### Biaxial strain in the (110) plane as a means to set the volume per atom of ZrHf3O8 (P-4m2)

This section finds the biaxial strain in the (110) plane at which ZrHf3O8 (P-4m2) has a volume per atom of 11.01 Å³, within 0.03 Å³. The runs use MACE-MPA-0 in MACE. The available runs are limited to -3, -2, -1 and 0 %.

The first run, at 0 %, gives 11.40 Å³.
So far the value is too high. It is known that stretching a crystal usually gives it more volume. The search therefore moves to −1 %, which gives 11.21 Å³.
By a linear estimate from the last two runs, the target lies at about −2.1 %. The next run is at −2 %, the closest setting. It gives 11.02 Å³.
The result is close enough to the target. The search took three runs.